Among 10 crystals that contain tantalum, one is wanted with a mean nearest-neighbour distance of 2.21 Å, give or take 0.02 Å. The mean nearest-neighbour distance comes from PBEsol calculations in GPAW, run for one candidate at a time.

The mean atomic mass of each candidate is already known and listed below.

| candidate | structure | mean atomic mass (u) |
|---|---|---|
| TaRh | P4/mmm | 141.93 |
| Zr2TaC2 | P6_3/mmc | 77.48 |
| Ta2WB6 | R-3m | 67.84 |
| Ta2NbV2C5 | Immm | 61.67 |
| TaCo3 | R-3m | 89.44 |
| TaNbCN | R3m | 74.97 |
| TaNb2N3 | R32 | 68.13 |
| Ta5Si3 | P6_3/mcm | 123.63 |
| TaNbSi | P3m1 | 100.65 |
| TiTaC2 | C2/m | 63.21 |

Earlier results for crystals that contain tantalum show that those with a higher mean atomic mass mostly have a larger mean nearest-neighbour distance, which helps guide the choice.

The first candidate is Ta2WB6, and its mean nearest-neighbour distance comes out as 1.96 Å.

To bring the value up, a crystal with a higher mean atomic mass is needed. TaNbSi, with a mean atomic mass of 100.65 u, gives 2.54 Å.

Drawing a straight line through the two latest results, the target should lie near a mean atomic mass of 81.98 u. The closest remaining candidate is Zr2TaC2 (77.48 u), which yields 2.23 Å.

This is the crystal that was being looked for, so the search ends here.